# Crystals of three elements: screening by minimum direct gap

Goal: find, among 8 crystals of three elements, a crystal whose minimum direct gap is 5.77 eV within 0.10 eV. Calculations use HSE06 in VASP, one candidate at a time. Before these calculations, all crystal structures had been relaxed with PBEsol.

Candidates and their known mean atomic mass:

\begin{tabular}{lrr}
\hline
candidate & structure & mean atomic mass (u) \\
\hline
ScTaO4 & P2/c & 48.32 \\
Cs2SiF6 & Fm-3m & 45.32 \\
LuVO4 & I4\_1/amd & 48.32 \\
BaSb2O6 & P-31m & 52.98 \\
Al4SbAs3 & Pmm2 & 56.81 \\
Cs2PtF6 & Fm-3m & 63.88 \\
Ta3VO10 & Cm & 53.84 \\
Ga2InN3 & P-3m1 & 49.38 \\
\hline
\end{tabular}

Within crystals of three elements, earlier results mostly pair a higher mean atomic mass with a smaller minimum direct gap. The selection follows this. Starting with Cs2PtF6, the result is 4.97 eV. Too low. Next is Al4SbAs3, which has a lower mean atomic mass (56.81 u), giving 1.58 eV. So the rule of thumb fails for Al4SbAs3, whose result moved away from the target. Other factors besides mean atomic mass are at work, and the search continues. With the value too low, ScTaO4 comes next for its lower mean atomic mass of 48.32 u, and it gives 5.76 eV. That matches the target within tolerance, and the search ends with this crystal.